ZnCdO2 (R3m): setting the volume per atom by changing the biaxial strain in the (0001) plane

For ZnCdO2 (R3m), the biaxial strain in the (0001) plane is changed until the volume per atom is 14.430 Å³, within 0.030 Å³. All runs are done with PET-OMat-S in UPET. Only the values -1, 0, +1 and +2 % can be sampled in the calculations.

At 0 %, the first run gives 14.598 Å³. The value is too high at this point. We moved to -1 %, since stretching a crystal usually gives it more volume. The new value is 14.420 Å³. This result lies close enough to the target of 14.430 Å³. The search stops after two runs.